At what biaxial strain in the (0001) plane does the in-plane stress of Rh3Pb2S2 (R-3m) come to -2.2 GPa, within a tolerance of 0.4 GPa? This is settled by calculations at the PBEsol level in GPAW 26.7.0. Calculations are, however, available only at -2, -1, +1 and +2 %, so the answer must be drawn from these settings alone.

The calculation at +2 % returns 3.5 GPa.

Because more stretching needs more tensile stress, a value that is too high indicates which side of the range to explore. The next run, at +1 %, yields 1.9 GPa.

On a linear estimate, the target should be met at approximately -1.6 %. The closest setting on offer is -2 %, and there the result is -4.7 GPa.

A linear estimate from the last two points places the target near -0.9 %, so the next run is at -1 %, the closest setting available. It gives -2.2 GPa.

As this is within the tolerance of the target, the search is complete, having required four runs in all.